This part of the data set asks at which pressure the mean nearest-neighbour distance of RuMo (WC type) reaches 2.711 Å, within 0.001 Å. The answer comes from calculations with PET-OMat-S in UPET. The data set contains runs for 0, 2.5, 5 and 7.5 GPa, and for no other settings.

At 0 GPa, the first calculation gives 2.735 Å. The current value is too high, and pressure usually brings the atoms closer together. The search therefore moves to 5 GPa, which gives 2.719 Å. Drawing a straight line through the last two results puts the target near 7.5 GPa. The closest setting that can be used is 7.5 GPa, and it gives 2.711 Å. This is within the tolerance, and the search ends after three runs.